AlAuS3 (Cc): minimum direct gap against thickness of a film with (010) faces

Which thickness of a film with (010) faces brings the minimum direct gap of AlAuS3 (Cc) to 1.377 eV? We accept results within 0.050 eV. Each run is done with VASP at the PBEsol level. The list of possible settings is fixed: 5.6, 11.3, 16.9 and 22.5 Å. Runs at other settings are not possible.

At 22.5 Å, the first calculation gives 0.290 eV. Run one sat at the edge of the available settings. The value it gave was too low. So the search can only move one way from here. Next up is 11.3 Å, which gives 0.743 eV. The last step went the right way but not far enough. The next run is further on, at 5.6 Å. It gives 1.367 eV. The result falls within the tolerance. The search is done, with three runs in total.